Adjustment of number of layers to reach a specified ionisation energy for AlCl3 (C2/m)

A target ionisation energy of 9.281 eV for AlCl3 (C2/m), within 0.006 eV, is approached by varying the number of layers, with each run computed using PBE0@PBE in GPAW 26.7.0. The crystal structures had been relaxed beforehand with PBE+D3(BJ). Only the settings 1, 2, 3 and 5 layers were accessible to the calculations.

An initial run at 2 layers yields 9.223 eV.

Being too low, this value is followed by a second run at 1 layer, which is needed to determine the direction of change and gives 9.280 eV. The target of 9.281 eV is thus met within the tolerance, and no further runs were required.